This section seeks the pressure at which AlInO3 (C2/m) attains a minimum direct gap of 2.539 eV, to within 0.010 eV, using PBE as implemented in GPAW 26.7.0. Calculations are available only at 0, 2, 4 and 6 GPa, so the answer can be given only in terms of these settings.

A first calculation at 6 GPa gives a value of 2.722 eV.

The opening run used a setting at the limit of the range, and its value turned out to be too high. This left only one side of the range open, so the search moved on to 4 GPa, where the value was 2.634 eV.

A linear estimate based on the last two runs puts the target near 1.8 GPa. Since the closest setting available is 2 GPa, the run is made there, with a result of 2.541 eV.

With this value inside the tolerance, the search is complete, having taken three runs in total.

All of the calculations mentioned in this section are gathered in the following table, which preserves the order in which they were made.

\begin{tabular}{lr}
\hline
pressure (GPa) & minimum direct gap (eV) \\
\hline
6 & 2.722 \\
4 & 2.634 \\
2 & 2.541 \\
\hline
\end{tabular}